### Finding the pressure that gives Ba3Ti2SnO9 (P4/mmm) the lattice parameter c we want

The question here is at which pressure the lattice parameter c of Ba3Ti2SnO9 (P4/mmm) reaches 12.138 Å, within 0.020 Å. We'll answer it with PBE calculations in VASP. We can only run it at 0, 4, 8 and 16 GPa, so those are the settings to pick from.

Our first run is at 0 GPa, and it comes out at 12.227 Å. The value so far is too high, and we know that pressure usually shortens the lattice parameters. That points us to 4 GPa, which gives 12.128 Å. This result meets the target within the tolerance, and with two runs made, we're finished.